## Finding the strain along [1-100] under uniaxial stress that gives NbS (NiAs type) a set volume per atom

Task: find the strain along [1-100] under uniaxial stress at which the volume per atom of NbS (NiAs type) reaches 15.53 Å³ within 0.02 Å³, using r2SCAN calculations in GPAW 26.7.0. The search is restricted to the settings -3, -1.5, 0, +1.5 and +3 %.

At -3 %: 15.41 Å³. Value too low. Since stretching a crystal usually gives it more volume, next: -1.5 %, giving 15.49 Å³. Going on in the same direction, the run at 0 % gives 15.58 Å³. Between neighbouring settings -1.5 % and 0 % the result passes 15.53 Å³ without coming within the tolerance. Best: -1.5 %, 15.49 Å³. Interpolated estimate: about -0.8 %.